### Searching crystals that contain hafnium for a target electron–phonon coupling constant

This search asks which of 10 crystals that contain hafnium has an electron–phonon coupling constant of 0.82, within 0.03. We calculate the electron–phonon coupling constant with r2SCAN in the unnamed plane-wave code, one candidate at a time. Earlier calculations supply these values of the Drude plasma energy for the candidates:

```
candidate,structure,Drude plasma energy (eV)
HfV2C3,P-3m1,3.815
HfTiN2,R-3m,7.099
HfCo2Si2,I4/mmm,4.531
HfTaV2Ge2,P4mm,3.419
Hf2GaC,R-3m,4.600
Hf2TiC3,P-3m1,3.723
HfC,rock salt,3.667
Hf2AlC,R-3m,4.291
Hf2InC,R-3m,4.280
HfTaCN,R3m,6.944
```

Among crystals that contain hafnium, a higher Drude plasma energy mostly goes with a larger electron–phonon coupling constant, according to earlier results. The search uses this to pick candidates.

For HfCo2Si2, the first candidate, the calculation yields 0.22. Since the value is too low, we move to a higher Drude plasma energy and calculate HfTaCN (6.944 eV), which yields 0.84. That matches the target of 0.82 within the tolerance, and the search ends after two runs.